Calculations with PET-MAD-S 1.6 in UPET 0.3.1, carried out for one candidate at a time, are used to find which of 10 crystals of space group Pm-3m has a shear modulus of 33.38 GPa within 1.00 GPa.

The volume per atom of every candidate is known from earlier calculations and is given in the following table.

```
candidate,volume per atom (Å³)
ThSc3As4,23.0
Ca3AsI3,34.5
Ca3AsCl3,27.1
V4N3O,8.7
La3ScN,27.1
Ca3GeSe4,25.5
Li4Mg8GaAg3,18.0
SnPb3Se4,29.1
Ca3AsBr3,29.7
La3AlN,26.1
```

For crystals of space group Pm-3m, previous results show a lower shear modulus in most cases where the volume per atom is larger. This relation directs the search.

1. The first candidate is ThSc3As4, with a shear modulus of 59.59 GPa.
2. The value lies above the target. The search therefore moves to Ca3AsI3, with a larger volume per atom of 34.5 Å³, and obtains 20.40 GPa.
3. Following a straight line through the two most recent results leads to a volume per atom near 30.7 Å³. The next candidate is therefore Ca3AsBr3, at 29.7 Å³, giving 24.90 GPa.
4. The value lies below the target. The search therefore moves to Ca3GeSe4, with a smaller volume per atom of 25.5 Å³, and obtains 33.47 GPa.

This crystal thus meets the target of 33.38 GPa within the tolerance and ends the search after four runs.